The density of states near the Fermi level of YCo4Ni (P-6m2) as a function of shear strain between [11-20] and [0001]: locating a target value

Aim of this experiment: find the shear strain between [11-20] and [0001] that brings the density of states near the Fermi level of YCo4Ni (P-6m2) to 1.314 states/eV per atom (tolerance 0.009 states/eV per atom). Method: PBE, as implemented in GPAW 26.7.0. The runs can only be carried out at the following settings: 0, +2.25, +4.5 and +6.75 %.

We begin with +6.75 %, which yields 1.287 states/eV per atom.

The first run used a setting at one end of the available range, and its result came out too low. Only settings on one side are left to try, so the next run uses +4.5 %. It gives 1.330 states/eV per atom. Since +4.5 % and +6.75 % are adjacent settings and their results lie on opposite sides of the target of 1.314 states/eV per atom, the search cannot go further. Neither is close enough. Of the two, +4.5 % comes nearer, giving 1.330 states/eV per atom. Drawing a straight line between the two results, the target would lie at about +5.3 %.